The task is to find the strain along [001] under uniaxial stress at which Sb2AsPO10 (C2) has a minimum direct gap of 3.99 eV, within 0.01 eV. Calculations with HSE06@PBE in GPAW provide the answer. A separate PBE relaxation fixed the crystal structures before this step. Only the settings -2.25, -1.5, -0.75 and 0 % are available for runs.

The search begins at 0 %, which gives 3.83 eV. Since the first run sits at an end of the available range and falls short of the target, the search continues on the one side that is left. The next run uses -0.75 % and gives 3.90 eV. Drawing a straight line through the last two results puts the target near -1.71 %. The run at -1.5 %, the nearest setting, gives 3.97 eV. The result approaches the target without reaching it, so -2.25 % comes next and gives 4.03 eV. The target of 3.99 eV lies between the results for -2.25 % and -1.5 %, which are neighbours among the available settings. Neither result falls within the tolerance, so the search ends without a match. The closest is -1.5 % with 3.97 eV, and linear interpolation puts the target at about -1.75 %.

All runs from the steps above appear in the next table, in the order in which they were made.

| strain (%) | minimum direct gap (eV) |
|---|---|
| 0 | 3.83 |
| -0.75 | 3.90 |
| -1.5 | 3.97 |
| -2.25 | 4.03 |